The aim is a lattice parameter c of 13.569 Å for AlGaIn2As4 (P3m1), with a tolerance of 0.020 Å. The required pressure is located by a series of PBEsol calculations in GPAW. The settings considered here are restricted to 0, 1.5, 3 and 6 GPa.

A first calculation at 0 GPa gives 13.673 Å.

It is known that pressure usually shortens the lattice parameters. With the current value too high, the calculation was therefore repeated at 3 GPa, which yielded 13.488 Å.

From a straight line through the two most recent results, the target is expected at about 1.7 GPa. The run is made at 1.5 GPa, the nearest available setting, and gives 13.572 Å.

This lies within the tolerance, and the search was concluded after three runs.